For Al3Pt2 (P-3m1), the question is which strain along [0001] under uniaxial stress brings the mean nearest-neighbour distance to 2.529 Å within 0.003 Å. Calculations with PET-OMat-S in UPET were used to find out. Only a fixed set of settings was available for the calculations, namely -2.4, -1.2, 0, +1.2 and +2.4 %, so the answer has to be one of these.

A first run was made at −1.2 %, and the result is 2.513 Å. It is known that stretching a crystal usually moves its atoms apart. As the result up to this point was too low, this pointed towards 0 %, which gave 2.528 Å. This lies close enough to the target of 2.529 Å, and the search was therefore stopped after two runs.